Search among crystals of space group Cm for a target estimated Vickers hardness

Using MACE and MACE-MPA-0, the estimated Vickers hardness is calculated for candidates from a set of 14 crystals of space group Cm, one at a time, until a value within 0.30 GPa of 4.23 GPa is found. The candidates and their mean nearest-neighbour distance, as obtained in earlier calculations:

\begin{tabular}{lr}
\hline
candidate & mean nearest-neighbour distance (Å) \\
\hline
Al2GaIn3Sb4As2 & 2.627 \\
Al5InAs5P & 2.464 \\
Al5Ga3As7P & 2.454 \\
Ga4SbAsP2 & 2.429 \\
Al4SbAsP2 & 2.423 \\
Si7Ge5 & 2.386 \\
Ga3InN4 & 1.982 \\
Ga2In4As5P & 2.532 \\
AlGaInAsP2 & 2.434 \\
Ga2In4As3P3 & 2.527 \\
B4SbAsP2 & 2.028 \\
Al2GaInSbAs3 & 2.521 \\
Al6Ga2As7P & 2.453 \\
AlGa4As5 & 2.479 \\
\hline
\end{tabular}

Among crystals of space group Cm, a larger mean nearest-neighbour distance has mostly gone with a lower estimated Vickers hardness in earlier results. The next candidate is chosen on this basis.

Candidate 1: B4SbAsP2. Calculated estimated Vickers hardness: 10.23 GPa. Since the value exceeds the target, the search moves to a larger mean nearest-neighbour distance. Al5Ga3As7P, at 2.454 Å, gives 5.40 GPa. Assuming a linear relation between the last two points gives 2.557 Å. The remaining candidate closest to this in mean nearest-neighbour distance is Ga2In4As5P (2.532 Å). Its value is 3.75 GPa. Joining the last two results by a straight line gives a mean nearest-neighbour distance of about 2.509 Å for the target. The closest candidate left is Al2GaInSbAs3, at 2.521 Å, which yields 4.07 GPa. This is the crystal that was looked for. No further candidates are examined.